### A target longitudinal speed of sound among crystals that contain phosphorus

Here the question is which of 13 crystals that contain phosphorus has a longitudinal speed of sound of 6.01 km/s, within 0.20 km/s. To answer it, I calculate the longitudinal speed of sound with PET-OMat-S+D3(BJ) in UPET, one crystal at a time.

The table shows the mean nearest-neighbour distance of the candidates, taken from earlier calculations.

| candidate | structure | mean nearest-neighbour distance (Å) |
|---|---|---|
| Al5AsP4 | I-4 | 2.37 |
| InP | R-3m | 2.39 |
| AlP | R-3m | 2.29 |
| Ag2BiPS4 | C2/m | 2.60 |
| Ba2PI | R-3m | 3.31 |
| Mg2PI | R-3m | 2.71 |
| In5AsP4 | Imm2 | 2.56 |
| GaP | R-3m | 2.29 |
| B2PN | Cm | 1.60 |
| AlGa3InAsP4 | Cm | 2.38 |
| AuSi2P3 | Imm2 | 2.26 |
| CsZnP | P-6m2 | 2.82 |
| InBSbP | R3m | 2.18 |

Earlier results on crystals that contain phosphorus link a larger mean nearest-neighbour distance to a lower longitudinal speed of sound in most cases, and I rely on that when picking candidates. I start with InP, whose longitudinal speed of sound comes out as 4.56 km/s. Since the value is too low, I choose a crystal with a smaller mean nearest-neighbour distance, namely InBSbP at 2.18 Å. Its result is 4.89 km/s. The value falls short of the target, so I move to B2PN, whose mean nearest-neighbour distance of 1.60 Å is smaller. The calculation gives 10.55 km/s. Here the search comes to an end with no crystal found. Everything I have computed, read together with the rule I followed, points to a mean nearest-neighbour distance between 1.60 Å and 2.18 Å. None of the candidates I have left untried lies there. The closest value came from InBSbP, with 4.89 km/s.